## On the strain along [100] under uniaxial stress required for a specified density in CoCu (C2/m)

For CoCu (C2/m), the strain along [100] under uniaxial stress is to be found at which the density equals 8.753 g/cm³ within 0.005 g/cm³. To this end, a series of calculations is performed in LAMMPS with MEAM. Runs were possible at -1.6, -0.8, 0, +0.8 and +1.6 % only, and the discussion below is confined to these settings.

As a starting point, the calculation at 0 % gives 8.738 g/cm³. At -1.6 %, the calculation gives 8.791 g/cm³. This setting was selected because the preceding value was too low and because stretching a crystal usually lowers its density. A straight line through the last two results reaches the target at about -0.45 %. The nearest available setting is -0.8 %, which gives 8.764 g/cm³. The results for the adjacent settings -0.8 % and 0 % bracket the target of 8.753 g/cm³, and no setting lies between them. Since neither result is within the tolerance, the search concludes without success. The best available setting is -0.8 %, which gives 8.764 g/cm³, while linear interpolation places the target at about -0.46 %.